### Isotropic strain required for a target shortest interatomic distance in BeS (zinc blende)

Calculations with LDA in the unnamed code were used to find the isotropic strain at which the shortest interatomic distance of BeS (zinc blende) came to 2.045 Å, to within 0.004 Å. Runs were available for -1.5, 0, +0.5 and +2 %, and only for these.

The first run, at 0 %, gave 2.077 Å. It is known that stretching the lattice lengthens the bonds. With the value too high, −1.5 % was chosen next and gave 2.046 Å. This was within the tolerance, and the search ended after two runs.